Calculations with PBE+D3 in CP2K were used to find the biaxial strain in the (0001) plane that brings the volume per atom of Al2O3 (R-3c) to 8.771 Å³ within 0.030 Å³. The computed settings are restricted to -2, -1, 0, +1 and +2 %.

The first run, at +2 %, gives 8.895 Å³. Because stretching a crystal usually gives it more volume and the present value is too high, setting +1 % was taken next. It gave 8.759 Å³. This value lies within the tolerance of the target, and the search stops here. Exactly 8.771 Å³ is expected at about +1.09 %, as interpolated between the runs.